At what biaxial strain in the (100) plane does the strain normal to the plane of MgZnO2 (P-4m2) come to −1.44 %? A result within 0.20 % is accepted, and each run is made with rigid-ion Morse in LAMMPS. Only a limited set of settings is available for the calculations, namely -2, -1, +1 and +2 %.

At +1 %, the calculation yields −0.96 %. The next setting is fixed by the observation that a crystal that is stretched in a plane usually gets thinner across it. As the present value is too high, the run is made at +2 %. It gives −1.82 %. The search is ended without success. Although −1.44 % is bracketed by the results for +1 % and +2 %, both lie outside the tolerance. The best available setting is +2 %, with −1.82 %, while interpolation suggests that the target would be reached at about +1.6 %.